Looking through crystals that contain lithium for the right formation energy

Which of these 12 crystals that contain lithium has a formation energy of -0.353 eV/atom, within 0.080 eV/atom? I calculated the formation energy one candidate at a time with PBE in VASP. For each candidate, the mean nearest-neighbour distance from earlier calculations is as follows.

```
candidate    structure  mean nearest-neighbour distance (Å)
LiOsSi2O6        Fm-3m                               2.0506
LiAgI2O6            P3                               1.9220
Li2TaSbO6          R-3                               1.9821
LiSb2             Pa-3                               2.7394
CaLi2Si          Pm-3m                               2.7247
Li2VAlO4          P2/m                               1.9949
LiCoO2            R-3m                               1.9766
NaLiCu2O4          P-1                               1.9462
LiAgIBr            R3m                               2.8453
LiCuAgTeS3I         P1                               2.4317
LiGa2Au        Heusler                               2.7803
LiTiC2O6           R32                               1.4730
```

Past results on crystals that contain lithium point one way. A larger mean nearest-neighbour distance usually comes with a higher formation energy, and that helps decide what to try.

The first run is for LiCoO2: -1.515 eV/atom. Too low. Going to a larger mean nearest-neighbour distance, I picked CaLi2Si (2.7247 Å), which gives -0.076 eV/atom. A straight line through the last two results puts the target at a mean nearest-neighbour distance of about 2.5807 Å. Among the remaining candidates, LiCuAgTeS3I comes nearest, at 2.4317 Å. It gives -0.340 eV/atom. That matches the target of -0.353 eV/atom, and the search is done after three runs.